The question is at which strain along [100] under uniaxial stress the volume per atom of Sr2TaAlO6 (P4/mmm) reaches 11.92 Å³, within 0.01 Å³. Calculations with PBEsol in Quantum ESPRESSO are used to answer it. Runs can be carried out at -1, -0.5, 0, +0.5 and +1 %, and at no other setting.

Starting at -0.5 %, the calculation returns 11.95 Å³.

Because stretching a crystal usually gives it more volume, the search can respond to a value that is too high in a definite way. It continues with -1 %. That run gives 11.92 Å³. With this value the target is reached within the tolerance. The search is complete.